For BPO4 (I-4), the biaxial strain in the (001) plane giving a birefringence of 0.0025 within 0.0008 is sought through PBEsol calculations in VASP. We considered exclusively the values -1.6, -0.8, 0, +0.8 and +1.6 %.

Starting from 0 %, the result is 0.0068.

Above target after one run, the search continues at -0.8 %, with a result of 0.0104.

Following a straight line through the latest pair of runs points to roughly +0.96 %. The calculation at +0.8 % returns 0.0025.

This value is within the tolerance, and the search stops here after three runs.